In this example we have 10 crystals that contain iron and want to find one whose formation energy is −0.41 eV/atom, within 0.02 eV/atom. The formation energy is calculated for one candidate at a time, using PBEsol in Quantum ESPRESSO. For each candidate the mean atomic mass is known in advance, as the following table shows.

<table>
<tr><th>candidate</th><th>structure</th><th>mean atomic mass (u)</th></tr>
<tr><td>Ga3Fe3N4Cl4</td><td>Imm2</td><td>41.04</td></tr>
<tr><td>MnFe2Ni</td><td>P2/m</td><td>56.33</td></tr>
<tr><td>FeNiB2</td><td>Pmn2_1</td><td>34.04</td></tr>
<tr><td>FeAgF4</td><td>Cmmm</td><td>39.95</td></tr>
<tr><td>Fe4Se3S3</td><td>R32</td><td>55.65</td></tr>
<tr><td>FeCoNi2</td><td>R3m</td><td>58.04</td></tr>
<tr><td>Fe3NiPtIr</td><td>P4mm</td><td>102.25</td></tr>
<tr><td>FeCo2Si</td><td>Heusler</td><td>50.45</td></tr>
<tr><td>FeIr2Sn</td><td>Heusler</td><td>139.75</td></tr>
<tr><td>FeNiB2</td><td>P2_1/m</td><td>34.04</td></tr>
</table>

Earlier results for crystals that contain iron show that those with a higher mean atomic mass mostly have a higher formation energy as well, and we can use this to guide our choice. To get started, we calculate Ga3Fe3N4Cl4 and obtain −0.29 eV/atom. The result is too high. Following our rule, we turn to FeNiB2 (Pmn2_1), which has a lower mean atomic mass of 34.04 u, and obtain −0.40 eV/atom. This crystal therefore meets the target of −0.41 eV/atom within the tolerance, and the search stops after two runs.